### Which of the crystals of two elements has the density we want

Let's search 10 crystals of two elements for one whose density comes to 7.08 g/cm³, within 0.20 g/cm³, calculating one candidate at a time with LDA in CP2K. Each candidate comes with a known mean atomic mass:

| candidate | structure | mean atomic mass (u) |
|---|---|---|
| TiIn2 | I4/mmm | 92.50 |
| TiC | P3m1 | 29.94 |
| NiO | rock salt | 37.35 |
| NiSe | rock salt | 68.83 |
| TiNi | P4/nmm | 53.28 |
| HS | zinc blende | 16.53 |
| TiZn3 | Cu3Au type | 61.00 |
| SnC | R3m | 65.36 |
| Mg2Pb | antifluorite | 85.27 |
| Mg3S2 | R32 | 27.41 |

So for crystals of two elements, earlier results say the mean atomic mass and the density mostly rise together. A higher mean atomic mass tends to mean a higher density, and we pick on that basis.

The first candidate is TiC, and it gives 4.63 g/cm³. The result lies below the target. The next candidate therefore has a higher mean atomic mass, namely TiZn3 at 61.00 u, and gives 7.31 g/cm³. A linear estimate from the last two results suggests a mean atomic mass of roughly 58.33 u. The nearest remaining candidate is TiNi, with 53.28 u, and it gives 6.98 g/cm³. Here we have it: this crystal is the one we wanted.